# Dependence of the density of CdSnSbI (Pmmn) on pressure

Calculations with LDA, carried out in CP2K, are used to find the pressure that brings the density of CdSnSbI (Pmmn) to 6.88 g/cm³, within 0.02 g/cm³. Of all possible settings, only 0, 0.5, 1, 1.5 and 2 GPa are covered by calculations.

At 0 GPa, the starting point, the result is 6.84 g/cm³. The value so far is too low. Since pressure raises the density, the next setting is 1 GPa, on the side this points to. It gives 7.02 g/cm³. Since the results at 0 GPa and 1 GPa lie on either side of the target, 0.5 GPa is tried next, giving 6.94 g/cm³. The search ends without a match. The target of 6.88 g/cm³ falls between the results for 0 GPa and 0.5 GPa, two neighbouring settings, and neither is within the tolerance. 0 GPa is closer, with 6.84 g/cm³, and a straight line between the results meets the target at about 0.20 GPa.